Which of 12 crystals of four elements has a longitudinal speed of sound of 5.102 km/s, within 0.200 km/s? We calculate the longitudinal speed of sound one candidate at a time with MACE-MPA-0 in MACE. Below, each candidate comes with its known mean atomic mass.

| candidate | mean atomic mass (u) |
|---|---|
| Al2Ga2InP5 (Cm) | 46.31 |
| Si5GeSnC5 (Cm) | 32.65 |
| Al5InAs5P (Cm) | 54.61 |
| SrSc4PbO8 (Amm2) | 43.05 |
| Cd4Te2SeS (Pmm2) | 101.98 |
| HfCd2SnO6 (R3) | 61.80 |
| RbLiTa2O6 (Pmm2) | 55.03 |
| Sc3AlIn3N7 (Cm) | 43.17 |
| AlInCdO4 (Imma) | 45.46 |
| Al4FeHgSe8 (F-43m) | 71.15 |
| LiGaPb2O6 (P-31m) | 58.71 |
| Ba4BiPO (I4mm) | 115.04 |

For crystals of four elements, earlier results link a higher mean atomic mass to a lower longitudinal speed of sound in most cases, and we pick candidates accordingly.

The first candidate is RbLiTa2O6, and its longitudinal speed of sound comes out as 5.719 km/s.

The result is too high. Next comes HfCd2SnO6, whose mean atomic mass is higher at 61.80 u, and it yields 4.971 km/s.

We reach the target with HfCd2SnO6 at 4.971 km/s, after two runs in all.